### FeNi6Os (C2/m): density of states near the Fermi level against biaxial strain in the (001) plane

For FeNi6Os (C2/m), the density of states near the Fermi level depends on the biaxial strain in the (001) plane. Using PBE in VASP, we search for the biaxial strain in the (001) plane that gives 1.206 states/eV per atom, within 0.005 states/eV per atom. Consider only -3, -1.5, 0, +1.5 and +3 %, since runs at any other setting are not possible here.

The run at 0 % returns 1.144 states/eV per atom.

This is too low. One run does not show which direction raises the value, so a second run is made at -3 %. It gives 1.117 states/eV per atom.

The last step went the wrong way. The next run is therefore at +3 %, on the other side, and gives 1.208 states/eV per atom.

The value is accepted. In total, three runs were made.

An interpolation between the calculated points places an exact 1.206 states/eV per atom at roughly +2.91 %.